**Surface energy across films with (11-20) faces: progress toward a match**

We set out to find which of 9 films with (11-20) faces has a surface energy of 0.5 J/m², within 0.1 J/m², calculating the surface energy with PBE in the unnamed code for one candidate at a time. The table below lists the mean nearest-neighbour distance of the candidates, taken from calculations carried out earlier.

```
candidate           crystal structure    film  mean nearest-neighbour distance (Å)
ScSb3Te2Se(11-20)                 R3m   8.3 Å                                 2.78
Ga3InSb2As2(11-20)               P3m1   6.4 Å                                 2.56
NiPtSi(11-20)                    P3m1   7.8 Å                                 2.31
ZnCd3Te2Se2(11-20)               P3m1  11.1 Å                                 2.64
AuGe2SbTe5(11-20)                P3m1   4.3 Å                                 2.72
Y2O3(11-20)                     P-3m1   5.5 Å                                 2.19
SnGeSiC(11-20)                    R3m   5.7 Å                                 2.06
Al2Ni3Cu3(11-20)                 R-3m   8.1 Å                                 2.44
HfNbAlC(11-20)                  P-3m1   4.8 Å                                 2.30
```

For films with (11-20) faces, previous results indicate that the surface energy tends to be lower where the mean nearest-neighbour distance is larger, and the choice of the next candidate followed this trend. For AuGe2SbTe5(11-20), the first candidate, the surface energy turned out to be 0.1 J/m². The result was too low. We therefore chose a candidate with a smaller mean nearest-neighbour distance, ZnCd3Te2Se2(11-20) with 2.64 Å, and obtained 0.1 J/m². As that fell short of the target, Ga3InSb2As2(11-20) followed, a crystal with a smaller mean nearest-neighbour distance (2.56 Å), and it gave 0.3 J/m². Following a straight line through the previous two results, we looked for a mean nearest-neighbour distance near 2.48 Å. The best match left was Al2Ni3Cu3(11-20), with 2.44 Å, and it gave 1.6 J/m². Taken together, the results so far and the rule that guided the search place the wanted crystal at a mean nearest-neighbour distance between 2.44 Å and 2.56 Å, yet none of the untried candidates falls in that range, so the search ends here without a match. The closest result was that of Ga3InSb2As2(11-20), at 0.3 J/m².